Memo: which of the crystals of space group P4/mmm meets the wanted Debye temperature

I am looking for a crystal among 14 crystals of space group P4/mmm whose Debye temperature is 242.4 K, give or take 10.0 K. Each candidate is calculated separately with PBEsol in the unnamed plane-wave code. Earlier calculations give the volume per atom for each candidate, as follows.

```
candidate	volume per atom (Å³)
Ca2Cr2O5	11.4
TiNbAl2	16.1
Ti2TaAl5	15.8
HfTiCN	10.8
NaLaSn2O6	13.2
NbCu2Pt	14.1
GaRh5P	13.7
Ti2Al5Ru	15.1
SrCaRu2O6	11.8
Ta2AlCu	15.4
TiAl5AgMo	15.4
RhW	14.4
Ba2AlSbO6	12.7
LaBi2ClO4	17.4
```

Earlier results for crystals of space group P4/mmm show that those with a larger volume per atom mostly have a lower Debye temperature. This relation guides the choice among the candidates.

For Ba2AlSbO6, the first candidate, I get 560.7 K. Since the result is above the target, I picked a crystal with a larger volume per atom: LaBi2ClO4, at 17.4 Å³. It gives 249.1 K. The result meets the target value 242.4 K, so this is the crystal I was looking for.